This search seeks the share of I replaced by Br at which the volume per atom of RbI (rock salt) equals 40.1 Å³ within 0.4 Å³, computed with PBEsol in VASP. The accessible settings are restricted to 0, 25, 50, 75 and 100 %.

We begin at 50 % and obtain 44.7 Å³. A second point is needed, as the value is too high and its trend unknown. At 0 %, it is 48.6 Å³. Reversing direction to 100 % yields 40.1 Å³. This is within tolerance, and the search ends.